The task is to find, among 10 crystals of space group P6_3/mmc, one with a bulk modulus of 13 GPa within 3 GPa. Each candidate is calculated in turn with PET-OMAD-S in UPET.

The mean nearest-neighbour distance of each candidate is known from earlier calculations:

| candidate | mean nearest-neighbour distance (Å) |
|---|---|
| Cu | 2.5186 |
| Al3Sn | 2.9068 |
| VZn3N3 | 1.8720 |
| Ti2GaSi | 2.5304 |
| Li3As | 2.5322 |
| Li3P | 2.4579 |
| Li3N | 2.0400 |
| BaAgBi | 3.1117 |
| K3P | 3.2621 |
| Sn2CS | 2.5317 |

Guide for the choice: in earlier results for crystals of space group P6_3/mmc, the bulk modulus is mostly lower where the mean nearest-neighbour distance is larger.

1. Starting with Sn2CS, the result is 91 GPa.
2. That is too high, so a crystal with a larger mean nearest-neighbour distance comes next: BaAgBi, with a mean nearest-neighbour distance of 3.1117 Å. It gives 36 GPa.
3. To bring the value down, K3P is taken next, since its mean nearest-neighbour distance is larger (3.2621 Å). The result is 14 GPa.

That matches the target of 13 GPa, and the search stops after three runs.